Of 11 crystals that contain iron, I want the one whose transverse speed of sound is 2.298 km/s, within 0.050 km/s. Calculations with SevenNet-0 in SevenNet 0.13.0 are done for one candidate at a time.

Below, the candidates are listed with their volume per atom, taken from earlier calculations.

| candidate | volume per atom (Å³) |
|---|---|
| FeNi2 (I4/mmm) | 10.73 |
| MnFeB2 (Amm2) | 8.15 |
| FeNi2Pt (P2/m) | 12.43 |
| FeNiSiGe (P2_1) | 11.93 |
| MnFeCo2 (P4mm) | 10.41 |
| Fe2CoPd (P-6m2) | 13.35 |
| Fe2CoRhN (P4/mmm) | 11.37 |
| FePt3 (Cu3Au type) | 14.62 |
| MnFe2NiPt2 (P4/mmm) | 12.38 |
| Fe2CoNi3Pd2 (C2/m) | 12.15 |
| Ca2FeMoSi2 (P-4m2) | 20.60 |

For crystals that contain iron, those whose volume per atom is larger have mostly had a transverse speed of sound that is lower, according to earlier results. That guides which candidate comes next.

MnFe2NiPt2 is calculated first and gives 2.203 km/s. Too low, so I pick FeNiSiGe, whose volume per atom is smaller at 11.93 Å³. Its result is 2.350 km/s. The result is above the target. I turn to a crystal with a larger volume per atom, Fe2CoNi3Pd2 (12.15 Å³), which gives 2.315 km/s. So this is the crystal that fits the target of 2.298 km/s. The search ends after three runs.